Calculations with LDA+SOC in FLEUR were made, one candidate at a time, to find which of 12 crystals of two elements reached a density of states near the Fermi level of 0.47 states/eV per atom, within 0.02 states/eV per atom. Relaxation of the crystal structures had been carried out beforehand with PBEsol.

The search made use of the mean atomic mass, known for every candidate, as listed in the following table.

```
candidate  structure  mean atomic mass (u)
HgS        rock salt                   116
SnTe2      CdI2 type                   125
Pt2Si         I4/mmm                   139
HgSe       rock salt                   140
NbN        rock salt                    53
PtMo            Pmma                   146
IrMo            Pmma                   144
ZnAg       CsCl type                    87
W2Mo       CdI2 type                   155
ZrCd2         I4/mmm                   105
RhBi       NiAs type                   156
YB2           P6/mmm                    37
```

Previous results for crystals of two elements indicated that the mean atomic mass and the density of states near the Fermi level mostly rose together, with a higher mean atomic mass usually meaning a higher density of states near the Fermi level. This informed the selection. First, IrMo was calculated, with a result of 0.69 states/eV per atom. As the result lay above the target, ZnAg was taken next for its lower mean atomic mass of 87 u, and it gave 0.24 states/eV per atom. A straight line through the last two results placed the target at a mean atomic mass of about 116 u. Of the remaining candidates, HgS came nearest, with 116 u, and gave 0.48 states/eV per atom. The search therefore ended with this crystal, which came within the tolerance of the target.